# MgAg (CsCl type): change in volume per atom as a function of pressure

This entry seeks the pressure at which MgAg (CsCl type) has a change in volume per atom of -11.23 %. A deviation of 0.50 % is accepted. The runs use SCAN in VASP. Runs are available only at the following settings: 4, 8, 12 and 16 GPa.

Run one is at 16 GPa. It gives -13.73 %. The opening run used the extreme setting at one end. Its value lay below the target. The remaining candidates all lie on one side of it. Of these, 12 GPa comes next. It yields -10.96 %. This lies within the tolerance, and the search ends. By interpolation, the value of -11.23 % lies at about 12.39 GPa.